This example shows how to search for the pressure that brings the lattice parameter a of MgTe (P6_3mc) to 4.50 Å, within 0.01 Å. Each run is a PET-OMat-S calculation in UPET 0.3.1. Runs are possible at 0, 1.5, 3 and 4.5 GPa, and at no other settings in between or beyond these.

Starting at 0 GPa, we obtain 4.61 Å. At the moment the value is too high. It helps to recall that pressure usually shortens the lattice parameters. Following this, we choose 3 GPa, and the result is 4.50 Å. That is close enough to the target of 4.50 Å, and we can stop.